# Searching films that contain cadmium for a target ionisation energy

Using PBE in CP2K, we calculate the ionisation energy of 12 films that contain cadmium one at a time until we find one that reaches 5.0 eV within 0.1 eV.

Before starting, we list the mean nearest-neighbour distance of each candidate, which is known from earlier calculations.

\begin{tabular}{lrrr}
\hline
candidate & crystal structure & film & mean nearest-neighbour distance (Å) \\
\hline
ZnCdHgTe3(010) & Imm2 & 6.9 Å & 2.757 \\
Cd2As2O7(110) & C2/m & 16.7 Å & 1.823 \\
ZnCdSnO4(010) & – & 10 Å, Zn at the surface & 2.062 \\
CaCd2As2(11-20) & P-3m1 & 8.9 Å & 2.779 \\
Cd2TeSe(11-20) & P3m1 & 4.5 Å & 2.668 \\
CdTe(10-10) & wurtzite & 4.0 Å & 2.805 \\
ZnCdTe2(11-20) & P3m1 & 4.5 Å & 2.659 \\
CdZnS2(11-20) & R3m & 4.0 Å & 2.333 \\
AlInCdO4(11-20) & R3m & 8.4 Å & 1.989 \\
Cd2HgTe2Se(100) & I-4m2 & 6.9 Å & 2.752 \\
Cd2SeS(11-20) & R3m & 4.3 Å & 2.523 \\
Cd2SnO4(010) & – & 10 Å, Cd at the surface & 2.136 \\
\hline
\end{tabular}

For films that contain cadmium, earlier results suggest that the mean nearest-neighbour distance and the ionisation energy tend to move in opposite directions: a larger mean nearest-neighbour distance mostly comes with a lower ionisation energy. This helps us choose among the candidates. Our first choice is ZnCdTe2(11-20), for which we obtain 5.6 eV. Since the result is too high, CdTe(10-10) comes next. Its mean nearest-neighbour distance of 2.805 Å is larger. The calculation gives 5.0 eV. The result lies close enough to the target of 5.0 eV, and this crystal is therefore the one sought.